**Share of Ge replaced by Si as a route to a target density in In2Ge2O7 (Fd-3m)**

To find the share of Ge replaced by Si that brings the density of In2Ge2O7 (Fd-3m) to 6.76 g/cm³ within 0.03 g/cm³, runs with PBE in Quantum ESPRESSO 7.5 are made at several settings. Runs could be performed at 0, 25, 50, 75 and 100 % and at no other settings.

Starting at 25 %, the value obtained is 6.59 g/cm³. Since the value is too low and a single run gives no direction, a second one follows at 0 %, yielding 6.74 g/cm³. The result falls within the tolerance, which concluded the search.